Which of 14 crystals of space group I4/mmm has a mean nearest-neighbour distance of 2.1081 Å, to within 0.0300 Å? Each candidate is calculated in turn with PBEsol in VASP. Each candidate's mean atomic mass is available beforehand and is given in the table.

```
candidate,mean atomic mass (u)
SrAg2Ge2,89.7
MnFe4,55.7
LaFe2Pb2,133.0
Fe2NiPt,91.4
CaPd2P2,63.0
PtBi2,204.3
V2In,72.2
Ba2Zr2Ni3O8,50.7
Ta2NbCo12W,84.1
SnPb4Te5,158.6
Li2As2C,35.1
TlNi2S2,77.2
Ba2SrCaZr4O12,48.0
Ba2Fe2Se2OF2,66.5
```

For crystals of space group I4/mmm, previous results suggest that the mean nearest-neighbour distance is mostly larger when the mean atomic mass is higher, and the candidates are chosen with this in mind.

The first calculation, for PtBi2, gives a mean nearest-neighbour distance of 2.9562 Å. This is too high, so a crystal with a lower mean atomic mass is tried next: TlNi2S2, whose mean atomic mass is 77.2 u. It gives 2.4259 Å. As the result is too high, the search moves to a lower mean atomic mass, choosing Li2As2C (35.1 u). This gives 2.1277 Å. This crystal is therefore the one that was looked for, and no further candidates need checking.